## Memo: strain along [0001] under uniaxial stress needed to reach a target uniaxial stress for MnCo (WC type)

Target: a uniaxial stress of -11.3 GPa for MnCo (WC type), within 2.0 GPa. The setting varied is strain along [0001] under uniaxial stress, and the uniaxial stress is calculated with PBEsol using SIESTA. Runs are available only at -3, -1.5, +1.5 and +3 %.

A first calculation at +1.5 % returns 7.2 GPa.

Current result: too high. It is known that more stretching needs more tensile stress. That points to -3 %, which gives -16.4 GPa.

A straight line through the last two runs reaches the target at about -2.0 %. The nearest available setting is -1.5 %, which gives -8.1 GPa.

For the neighbouring settings -3 % and -1.5 %, the results sit on either side of -11.3 GPa, but neither lies within tolerance. The search closes here without a match. Nearest is -1.5 % at -8.1 GPa, and linear interpolation suggests about -2.1 %.